I ran r2SCAN in the unnamed plane-wave code to find the shear strain between [100] and [010] at which Y2Sc3Al2InN8 (Pmm2) reaches a band gap of 1.07 eV. The tolerance was 0.01 eV. I can only run it at 0, +1.8, +3.6 and +5.4 %.

Starting at 0 %, I got 1.09 eV.

My first run sat at the very end of the available settings. Its value came out too high. So the search can only move in one direction. I ran +1.8 % next. The result is 1.07 eV. That result meets the target within the tolerance. No further runs are needed.